Among 12 crystals that contain titanium, one with an effective hole mass of 1.530 mₑ, to within 0.040 mₑ, is sought. Each candidate is calculated in turn with PBE in GPAW.

Earlier calculations give the band gap for every candidate, as listed below.

| candidate | structure | band gap (eV) |
|---|---|---|
| TiSiO4 | P-3m1 | 3.276 |
| TiSiN2O | Cm | 2.064 |
| TiO2 | Pbca | 2.367 |
| TiTl2As2S6 | P-3 | 0.845 |
| Ba2TiPbO6 | Fm-3m | 1.370 |
| TiGeO3 | Amm2 | 2.071 |
| TiSi2C3 | I-4m2 | 0.856 |
| Ba3Zr2TiO9 | P-3m1 | 2.496 |
| TiSiO4 | Fmmm | 3.384 |
| HfTiSi8C10 | Cm | 1.022 |
| Ti3GeO8 | Cmmm | 1.485 |
| TiPtGe | half-Heusler | 0.861 |

Earlier data on crystals that contain titanium show that the effective hole mass is mostly larger where the band gap is larger. This holds for crystals that contain titanium and directs the search.

The search starts with TiSiO4 (P-3m1), which gives 1.177 mₑ. With the value too low, the next candidate is TiSiO4 (Fmmm), with a larger band gap (3.384 eV). It yields 1.542 mₑ. The search ends with this crystal, which meets the target of 1.530 mₑ after two runs.